Task: find the biaxial strain in the (001) plane at which the mean nearest-neighbour distance of Ba2YNbO6 (Fm-3m) reaches 2.2075 Å within 0.0005 Å, using PBEsol calculations in VASP. Runs are possible only at 0, +0.8, +1.6 and +2.4 %.

The first run, at +2.4 %, gives 2.2178 Å. So far the value is too high, and stretching a crystal usually moves its atoms apart. This points to +1.6 %, giving 2.2142 Å. A straight line through the last two runs reaches the target near +0.11 %. The nearest available setting, 0 %, gives 2.2075 Å. The result is close enough to 2.2075 Å, so the search is complete after three runs.

The runs are listed below in the order in which they were made.

```json
[
  {"strain (%)": 2.4, "mean nearest-neighbour distance (Å)": 2.2178},
  {"strain (%)": 1.6, "mean nearest-neighbour distance (Å)": 2.2142},
  {"strain (%)": 0, "mean nearest-neighbour distance (Å)": 2.2075}
]
```